## A search among crystals of space group P6_3/mmc for a given band gap

We search 9 crystals of space group P6_3/mmc for a band gap of 4.351 eV. The tolerance is 0.200 eV. Candidates are calculated one after the other with PBE+D3 in GPAW 26.7.0.

Known values of volume per atom from earlier calculations:

```
candidate	volume per atom (Å³)
SnS2	22.695
CsCdBr3	35.532
InSe	29.817
CsCaBr3	37.773
InS	26.597
CsMgBr3	33.673
SiS2	18.165
GaS	22.175
InTe	36.149
```

This trend holds for crystals of space group P6_3/mmc in earlier results: a larger volume per atom mostly means a larger band gap. It guides the next choice. For CsCdBr3, the first candidate, the band gap is 2.904 eV. Since this is too low, a crystal with a larger volume per atom is taken next: CsCaBr3, with a volume per atom of 37.773 Å³, which gives 4.229 eV. This crystal is the one sought, and the search stops.